Crystals that contain gallium with a chosen transverse speed of sound

The task is to find, among 10 crystals that contain gallium, one with a transverse speed of sound of 2.225 km/s, within 0.070 km/s. Candidates are calculated one by one with PET-MAD-S 1.6 in UPET 0.3.1. From earlier calculations, the volume per atom is known for every candidate. It is listed below.

| candidate | structure | volume per atom (Å³) |
|---|---|---|
| NaGaF4 | Cmcm | 12.9 |
| Al3Ga2InP5N | Cm | 19.3 |
| AlGa3In2N6 | P31m | 12.5 |
| Ga2BP3 | Cmc2_1 | 16.9 |
| V2GaInO8 | P-1 | 10.5 |
| Ga3SbAs2 | P3m1 | 24.8 |
| Ga2TeSe2 | I4_1md | 29.0 |
| Ga5BP6 | Cm | 18.5 |
| LaGa3Ag | I-4m2 | 20.3 |
| GaSb | zinc blende | 28.9 |

Among crystals that contain gallium, earlier results link the two properties. When the volume per atom is larger, the transverse speed of sound is mostly lower. The choice follows this.

The search begins with NaGaF4, whose transverse speed of sound is 3.153 km/s. The last result is too high. So a crystal with a larger volume per atom is next: Al3Ga2InP5N, with 19.3 Å³. It gives 3.660 km/s. For Al3Ga2InP5N the value went the wrong way. The rule of thumb failed here. The volume per atom is not the only factor. The search continues. Since the result is too high, the next candidate has a larger volume per atom. This is Ga2TeSe2, with 29.0 Å³. Its result: 1.960 km/s. A straight line through the last two results puts the target at a volume per atom of about 27.5 Å³. Of the candidates left, GaSb comes nearest, at 28.9 Å³. It gives 2.286 km/s. The tolerance is met, so this is the crystal we wanted.